### Locating a crystal with a given bulk modulus among crystals of three elements

Among 10 crystals of three elements, which one has a bulk modulus of 123.20 GPa, to within 6.00 GPa? Each candidate is calculated in turn with PET-OMAD-S, using UPET 0.3.1.

Earlier calculations give the volume per atom of each candidate, as listed in the table below.

| candidate | volume per atom (Å³) |
|---|---|
| Sc3Ni2Pt (P-3m1) | 15.98 |
| KLiTe (P6_3/mmc) | 30.23 |
| Zn2TeSe (Cm) | 25.08 |
| Hg2AsI (R3m) | 33.19 |
| ZrHfN2 (P-6m2) | 11.53 |
| YAlN2 (Ima2) | 14.03 |
| Sc5AlN6 (R32) | 12.61 |
| SiSnS4 (I-4) | 24.81 |
| CuAu3Sn4 (C2/m) | 21.43 |
| Ti2GaSi (P6_3/mmc) | 16.47 |

For crystals of three elements, previous calculations suggest that as the volume per atom rises, the bulk modulus tends to fall. We choose the next candidate on that basis.

First, KLiTe is calculated, giving a bulk modulus of 16.69 GPa.

This is too low, so the next candidate should have a smaller volume per atom: Ti2GaSi, with 16.47 Å³. It gives 103.66 GPa.

A straight line through the last two results puts the target at a volume per atom of about 13.38 Å³. Of the remaining candidates, YAlN2 comes nearest (14.03 Å³), and it gives 138.50 GPa.

A linear estimate from the last two results suggests a volume per atom of about 15.10 Å³. Among those left, Sc3Ni2Pt is nearest, with 15.98 Å³. Its result is 119.73 GPa.

That matches the target of 123.20 GPa within the tolerance, and the search is complete after four runs.